The aim is to identify the share of Cl replaced by I for which the mean nearest-neighbour distance of CsPbCl3 (cubic perovskite) equals 3.42 Å to within 0.02 Å. This is addressed by calculations with VASP at the PBE+D3(BJ) level. Runs are possible at 0, 33.3, 66.7 and 100 % only, and no other settings were considered.

At 66.7 %, a value of 3.24 Å is obtained. This value is too low. Since a single run does not show in which direction the setting must be changed, a second calculation is performed at 100 %, which gives 3.41 Å. Since the deviation from 3.42 Å is within the tolerance, this setting was accepted and the search was terminated after two runs.